The aim is to determine the strain along [001] under uniaxial stress for which NaSn3 (Cu3Au type) attains a transverse strain of 0.48 %, within a tolerance of 0.10 %. The calculations are carried out in CP2K 2026.2 with LDA. Calculations are available only at the following settings: -2.4, -1.2, +1.2 and +2.4 %.

The initial setting is +1.2 %, and the corresponding result is -0.45 %. So far the result is too low. It is known that a crystal that is stretched in one direction usually shrinks across it. The search therefore moves to -2.4 %, which yields 0.95 %. A linear estimate based on the last two results places the target near -1.2 %. The closest setting that can be used is -1.2 %, and it yields 0.46 %. The result is within the tolerance, so no further run is needed. In total, three runs were made.